Task: find, among 10 crystals of space group P4/mmm that contain selenium, a crystal whose elastic constant C12 is 38 GPa (tolerance 2 GPa). Method: PET-OMat-S, program: UPET 0.3.1, one candidate per run. The table gives the volume per atom of the candidates, taken from earlier calculations.

| candidate | volume per atom (Å³) |
|---|---|
| Mg4P2Se | 21.80 |
| SrLi4Se2I2 | 28.70 |
| ZnSnSeS | 22.19 |
| Na4SrSe2I2 | 36.42 |
| RbSr3AsSe2 | 37.67 |
| K3BaSe2Br | 41.54 |
| ZnHgSeS | 20.76 |
| Pb4TeSe2S | 30.75 |
| Cd4Te2SeS | 25.77 |
| KLaSn2Se6 | 30.03 |

The choice is guided by earlier results for crystals of space group P4/mmm that contain selenium: in these, a larger volume per atom mostly comes with a lower elastic constant C12.

The first candidate is KLaSn2Se6. Its elastic constant C12 comes out at 48 GPa. The last result is too high, so the next candidate has a larger volume per atom: Na4SrSe2I2, with 36.42 Å³. It gives 15 GPa. Linear estimate: volume per atom about 31.97 Å³. Nearest remaining candidate: Pb4TeSe2S, 30.75 Å³. Result: 45 GPa. The search ends without a match. From the results so far and the rule that guided the search, the wanted crystal should have a volume per atom between 30.75 Å³ and 36.42 Å³, but none of the untried candidates falls in that interval. The closest result was that of Pb4TeSe2S, at 45 GPa.